**Screening films with (100) faces for a target ionisation energy**

Calculations with r2SCAN in the unnamed code, one candidate at a time, look for an ionisation energy of 5.47 eV within 0.10 eV among 13 films with (100) faces. Each candidate's mean nearest-neighbour distance is already known from earlier calculations:

| candidate | crystal structure | film | mean nearest-neighbour distance (Å) |
|---|---|---|---|
| Mg2SbN3(100) | Cmc2_1 | 15.4 Å | 1.9969 |
| AlBP2(100) | C2/m | 5.9 Å | 1.9990 |
| Sc3GaN4(100) | I4/mmm | 6.7 Å | 2.1566 |
| Sr2Ca2BiSbO(100) | I4mm | 4.8 Å | 2.7043 |
| Ag2GeTeS2(100) | Imm2 | 8.3 Å | 2.3508 |
| Ga5Sb3As2(100) | Imm2 | 4.2 Å | 2.4851 |
| Na4MgTe2Cl2(100) | I4/mmm | 8.8 Å | 2.7632 |
| Li2SO4(100) | P2_1/c | 8.1 Å | 1.5989 |
| ZnGeO3(100) | Pnma | 7.6 Å | 1.8588 |
| AlGa2As3(100) | Imm2 | 4.0 Å | 2.3854 |
| Mg2ZnCdSe4(100) | I-42m | 5.9 Å | 2.3975 |
| TeO2(100) | P2_12_12_1 | 10.7 Å | 1.8734 |
| ZnCd2Se2S(100) | I-4m2 | 10.5 Å | 2.4737 |

Earlier results for films with (100) faces show that a larger mean nearest-neighbour distance mostly goes with a lower ionisation energy. This guides the choice of candidates.

ZnCd2Se2S(100) first. Its ionisation energy comes out as 5.94 eV. Above the target, so a larger mean nearest-neighbour distance is tried next. Sr2Ca2BiSbO(100), at 2.7043 Å, gives 3.08 eV. A straight line through the last two results gives a mean nearest-neighbour distance of about 2.5116 Å. The nearest candidate left, Ga5Sb3As2(100) with 2.4851 Å, gives 5.21 eV. Search ended without a match after three runs. The results so far and the search rule place the wanted mean nearest-neighbour distance between 2.4737 Å and 2.4851 Å, but no untried candidate falls in that range. Closest result: Ga5Sb3As2(100), with 5.21 eV.